# Tuning the maximum atomic spin moment of Fe2NiPt (Pmmm) by biaxial strain in the (010) plane

Target: a maximum atomic spin moment of 2.73 μB (within 0.01 μB) for Fe2NiPt (Pmmm). The biaxial strain in the (010) plane is varied and each setting is calculated with LDA in SIESTA 5.4.2. All crystal structures are those relaxed with PBEsol before the present runs. The entries for this crystal cover 0, +1.5, +3 and +4.5 % and no other settings.

The search begins at 0 % with a result of 2.62 μB.

Because the first run, at the end of the range, gave too low a value, all remaining candidates lie on one side. The next is +3 %, with a result of 2.69 μB.

By linear estimate from the last two runs, the target lies near +4.7 %. The run at +4.5 %, the closest setting available, gives 2.73 μB.

This meets the target: at +4.5 % the result is 2.73 μB, after three runs.